### Films that contain tellurium screened for a target electron affinity

Which of 13 films that contain tellurium has an electron affinity of 3.447 eV, within 0.070 eV? We calculate the electron affinity for one candidate at a time. Each run uses HSE06 in VASP. Structure relaxation was done separately, with PBEsol.

For each candidate, the band gap is already known from previous calculations. The table collects them.

| candidate | crystal structure | film | band gap (eV) |
|---|---|---|---|
| YAgTe2(100) | P-42_1m | 6.9 Å | 2.039 |
| PbTe(110) | rock salt | 11.5 Å | 0.523 |
| Mg4TeSeS2(11-20) | P3m1 | 10.5 Å | 3.185 |
| ZnTe(110) | zinc blende | 4.3 Å | 3.232 |
| BaTe(110) | rock salt | 4.9 Å | 3.107 |
| GaCuTe2(110) | I-42d | 4.2 Å | 2.038 |
| ZnCdTeSe(11-20) | R3m | 6.4 Å | 2.469 |
| Hg5TeSe4(100) | I-4m2 | 8.8 Å | 1.160 |
| Te5Se(100) | C2 | 17.6 Å | 0.858 |
| Mg5TeS4(100) | I-4m2 | 4.1 Å | 2.017 |
| LaTeF(100) | P4/nmm | 10.6 Å | 2.034 |
| MgZn2Te3(100) | – | 11 Å, Te at the surface | 2.824 |
| Sb4Te3S3(010) | Cm | 8.2 Å | 1.431 |

The choice is guided by earlier results for films that contain tellurium. In those, the band gap and the electron affinity mostly move in opposite directions. A larger band gap therefore points to a smaller electron affinity.

1. Hg5TeSe4(100) is calculated first. Its electron affinity is 4.436 eV.
2. The result is above the target. The next candidate should have a larger band gap. We take ZnCdTeSe(11-20), whose band gap is 2.469 eV. It gives 3.473 eV.

The tolerance is met. We have found the crystal we were looking for.